From a set of 9 crystals of space group P3m1, a crystal with a volume per atom of 24.43 Å³, allowing a deviation of 0.60 Å³, is to be found. Each candidate is calculated individually in VASP 6.6.1 at the rev-vdW-DF2 level. The following table gives the known mean atomic mass of every candidate.

```
candidate    mean atomic mass (u)
GaB5PN5                     18.73
NbVSe2S2                    60.99
MgHfGe2O5                   47.56
Ge4TeSe4S3                  69.18
Hf2PtTe2Se4                124.79
Ag2PbBiI                   151.76
Si2SnPbC2                   67.68
AuSn2SbTe5                 132.68
GeIBr                       93.14
```

For crystals of space group P3m1, it is known from earlier results that a higher mean atomic mass is mostly accompanied by a larger volume per atom. This trend is used to select the next candidate.

The first candidate is Si2SnPbC2, for which a volume per atom of 16.86 Å³ is obtained.

A higher mean atomic mass is sought in the next candidate because the last result lies below the target. This leads to GeIBr, with 93.14 u, which gives 32.39 Å³.

From the last two results, a linear estimate points to a mean atomic mass of roughly 80.09 u. Among those left, Ge4TeSe4S3 is closest with 69.18 u. It returns 22.31 Å³.

The search was ended at this stage. According to the guiding rule and the values computed so far, a mean atomic mass between 69.18 u and 93.14 u would be required. None of the untried candidates has a mean atomic mass in that range. The closest value, 22.31 Å³, was obtained for Ge4TeSe4S3.